Here we search 12 crystals that contain gallium for an elastic constant C11 of 111.94 GPa, to within 6.00 GPa. Each candidate is calculated in turn with PET-OMat-S, using UPET. Each candidate's mean nearest-neighbour distance is available from earlier work, summarised here:

```
candidate           mean nearest-neighbour distance (Å)
GaIn3Sb4 (P-43m)                                   2.78
Al4GaP5 (R3m)                                      2.38
Ga2Cu (P4/mmm)                                     2.56
Ga5As4P (I-4)                                      2.44
Cr4GaTlC2 (P-6m2)                                  2.19
Ga2CdSiAs4 (I-42m)                                 2.45
Al3GaNi4 (P4/mmm)                                  2.50
Ga2In2Sb3As (R3m)                                  2.67
Al3GaIn2As6 (P3m1)                                 2.52
YSc2Ga2N5 (R3m)                                    2.23
GaCuS2 (P4/mmm)                                    2.49
Cr4GaIn (P4/nmm)                                   2.51
```

In earlier results for crystals that contain gallium, a lower elastic constant C11 mostly came with a larger mean nearest-neighbour distance, so the mean nearest-neighbour distance serves as a guide.

First up is Al3GaNi4, which gives 196.73 GPa. That is too high, so a crystal with a larger mean nearest-neighbour distance is next: Ga2In2Sb3As, whose mean nearest-neighbour distance is 2.67 Å. It gives 76.47 GPa. The last two results, taken on a straight line, suggest a mean nearest-neighbour distance of roughly 2.62 Å. Nearest to that among the rest is Ga2Cu (2.56 Å), giving 107.56 GPa. That is a match, which ends the search after three runs.